This section identifies which of 11 crystals that contain platinum reaches a density of 6.56 g/cm³ to within 0.30 g/cm³. Each candidate is calculated in turn with r2SCAN in the unnamed plane-wave code.

For each candidate, the mean atomic mass is available in advance, as listed below.

```
candidate    structure  mean atomic mass (u)
AgPt2           I4/mmm                 166.0
Al3PtRu2        P4/mmm                  79.7
PdPt3Te8           R-3                 142.7
NiPtGe          P4/nmm                 108.8
Cu3AgPt2          P3m1                 114.8
Pt3Ge           I4/mcm                 164.5
CoPt2           I4/mmm                 149.7
NiPt3Si4            Pm                  94.5
Co2PtSi6         P-3m1                  53.5
MnFe2Ni6Pt3       Pmm2                  92.0
NiPtSiGe        Pmn2_1                  88.6
```

Earlier results for crystals that contain platinum show that those with a higher mean atomic mass mostly have a higher density. This guides the choice of candidates.

1. CoPt2 is calculated first and gives a density of 17.73 g/cm³.
2. To lower the result, we select Co2PtSi6, with a lower mean atomic mass of 53.5 u. Its value is 6.55 g/cm³.

This crystal is therefore the one sought, found after two runs.